# Finding the shear strain between [110] and [001] that gives C (diamond) a target phonon-limited electron mobility at 300 K

This workflow looks for the shear strain between [110] and [001] that brings the phonon-limited electron mobility at 300 K of C (diamond) to 1839 cm²/(V s), with a tolerance of 30 cm²/(V s). The calculations use PBEsol in Quantum ESPRESSO. For the mobility, the bands were fitted to HSE06 in VASP, and the electron–phonon couplings come from a GGA in Quantum ESPRESSO. No run can be made at settings other than 0, +1.5, +3 and +4.5 %.

At 0 %, the first calculation gives 1900 cm²/(V s). With the first run at the edge of the available settings already too high, the search can only continue in one direction. It proceeds to +3 %, where the result is 1528 cm²/(V s). The runs at 0 % and +3 % bracket the target. A run at +1.5 %, which lies between them, gives 1820 cm²/(V s). This result is within the tolerance, so the search ends here. Interpolating the results gives about +1.14 % as the setting where exactly 1839 cm²/(V s) would be reached.

The runs discussed so far appear below, listed in the order in which they were made.

| strain (%) | electron mobility at 300 K (cm²/(V s)) |
|---|---|
| 0 | 1900 |
| 3 | 1528 |
| 1.5 | 1820 |